To find the pressure that gives AlN (wurtzite) a lattice parameter a of 3.1171 Å within 0.0020 Å, I ran PBE calculations in VASP. Settings other than 0, 2, 4 and 8 GPa cannot be run.

At 0 GPa, the first run gives 3.1280 Å. The value so far is too high. Since pressure usually shortens the lattice parameters, the next run was 4 GPa, which gave 3.1088 Å. The last two runs give a linear estimate of about 2.3 GPa. The next run is at 2 GPa, the nearest setting, and gives 3.1182 Å. That is close enough to 3.1171 Å, so no further runs are needed.